We ask what share of Ti replaced by Hf brings the density of La2Ti2O7 (Fd-3m) to 7.82 g/cm³, allowing a deviation of 0.10 g/cm³. The answer is sought through calculations with PBE in Quantum ESPRESSO 7.5. Runs are possible at no settings other than 0, 25, 50, 75 and 100 %, so the question can be answered only to within the spacing of this set.

The first run, at 50 %, gives 6.75 g/cm³. The result falls short of the target. With only one run it is not yet known which way the setting should change, so a second run follows at 100 %, and it yields 7.80 g/cm³. This lies within the tolerance, and the search ends here.